Candidates from 13 crystals of space group I-4m2 that contain arsenic are calculated one by one with HSE06 in VASP until one has a minimum direct gap of 0.5 eV within 0.1 eV. Prior to these calculations, the structures were relaxed with PBEsol. Known values of mean atomic mass for the candidates are given below.

| candidate | mean atomic mass (u) |
|---|---|
| Al2InAs2N | 55.44 |
| Al2InAsP2 | 50.94 |
| RbMg2AsSe | 57.59 |
| Al3SbAs2 | 58.76 |
| Al5As2P3 | 37.77 |
| Ga4InSb3As2 | 90.88 |
| Al5SbAs4 | 55.64 |
| In3As2P | 87.55 |
| Al2GaSb2As | 73.69 |
| Ga3As2P | 65.00 |
| AlIn2As2P | 72.91 |
| Al3As2P | 43.63 |
| Ga4InAs5 | 76.83 |

Since earlier results for crystals of space group I-4m2 that contain arsenic show that a higher mean atomic mass mostly goes with a smaller minimum direct gap, the choice follows this trend.

1. For the first candidate, Al5SbAs4, the minimum direct gap is 1.9 eV.
2. A higher mean atomic mass should lower the result, so In3As2P (87.55 u) is calculated next, giving 0.7 eV.
3. Being too high, the result calls for a higher mean atomic mass. Ga4InSb3As2, with 90.88 u, gives 0.6 eV.

This crystal matches the target of 0.5 eV within tolerance and is the one sought, found after three runs.